Progress on screening crystals of two elements by volume per atom

The aim here is to find, among 11 crystals of two elements, one with a volume per atom of 15.1 Å³ to within 0.8 Å³. Each candidate gets its own PBE+D4 calculation in CP2K, one after the other.

The table gives the known mean atomic mass of each candidate.

| candidate | structure | mean atomic mass (u) |
|---|---|---|
| CsAu | CsCl type | 164.94 |
| BaSe | rock salt | 108.15 |
| SrO | NiAs type | 51.81 |
| LiH | rock salt | 3.97 |
| GaSe | P6_3/mmc | 74.35 |
| LaP | rock salt | 84.94 |
| MgSe | rock salt | 51.64 |
| HgTe | zinc blende | 164.09 |
| AlSb | wurtzite | 74.37 |
| Li2S | antifluorite | 15.31 |
| Se2S | C2 | 63.33 |

Among crystals of two elements, a higher mean atomic mass has mostly gone with a larger volume per atom in earlier results, so that is our guide here.

Starting with HgTe, we get a volume per atom of 35.7 Å³. To bring the value down to the target, we chose a crystal with a lower mean atomic mass, namely MgSe at 51.64 u. The result is 20.6 Å³. Going by a linear estimate from the last two results, the target lies at a mean atomic mass of about 10.68 u. The best match left is Li2S at 15.31 u, giving 14.9 Å³. With that, we have found the crystal we wanted, and no further candidates need checking.